# Finding the strain along [100] under uniaxial stress that gives GeSn3O8 (C2/m) a target density

We want to find the strain along [100] under uniaxial stress that brings the density of GeSn3O8 (C2/m) to 6.601 g/cm³, give or take 0.005 g/cm³, using MACE-MPA-0 in MACE 0.3.16. Runs can be done at -4.5, -3, -1.5 and 0 %, but not at any setting in between or beyond.

The search begins at 0 %, with a result of 6.527 g/cm³. So far the value is too low. Since stretching a crystal usually lowers its density, the next setting to try is -1.5 %, which gives 6.562 g/cm³. A straight line through the last two runs reaches the target at about -3.2 %. The nearest available setting is -3 %, which gives 6.599 g/cm³. This result is close enough, so no further runs are needed.